Using r2SCAN in the unnamed plane-wave code, the formation energy of 13 crystals that contain indium is calculated one at a time until one comes to -1.1126 eV/atom, within 0.0700 eV/atom.

From earlier calculations, the mean nearest-neighbour distance of each candidate is already known. Here they are:

| candidate | structure | mean nearest-neighbour distance (Å) |
|---|---|---|
| AlGa3In2Sb6 | P3m1 | 2.69 |
| YSc3InN5 | R3m | 2.29 |
| CaInAsO | P6_3mc | 2.29 |
| Ga2InSn3 | I-4m2 | 2.89 |
| Al2InBN4 | P-42m | 1.78 |
| La2InNi2 | P4/mbm | 2.80 |
| In2Pt | antifluorite | 2.77 |
| LiInS2 | I-42d | 2.45 |
| ScInO3 | R3c | 2.08 |
| In4Ag3 | Amm2 | 2.93 |
| ScAl2In3N6 | P31m | 1.98 |
| In4SbAs2P | P3m1 | 2.64 |
| In5Au6Bi | R32 | 2.80 |

What helps here is that, for crystals that contain indium, earlier results show a larger mean nearest-neighbour distance mostly going with a higher formation energy. I picked candidates on that basis. First came YSc3InN5. Its formation energy came out at -1.6541 eV/atom. Since the result is below the target, I moved to a larger mean nearest-neighbour distance and took LiInS2 (2.45 Å), which gave -1.1526 eV/atom. Since that is close enough to -1.1126 eV/atom, this crystal is the one the search was meant to find, and the search ends after two runs.